We determine the strain along [0001] under uniaxial stress at which the transverse strain of Cd6HgTe7 (R3m) reaches −0.841 % to within 0.080 %, using PBE calculations in Quantum ESPRESSO 7.5. The search is restricted to the discrete settings -3, -1.5, +1.5 and +3 %.

Starting at −3 %, we obtain 0.858 %. The result to date is too high. It is established that a crystal that is stretched in one direction usually shrinks across it, so the search continues with −1.5 %, for which a value of 0.422 % is obtained. The last two runs, joined by a straight line, indicate a setting of about +2.8 %. The nearest available choice is +3 %, returning −0.795 %. As this matches −0.841 % within the tolerance, the procedure is complete after three runs.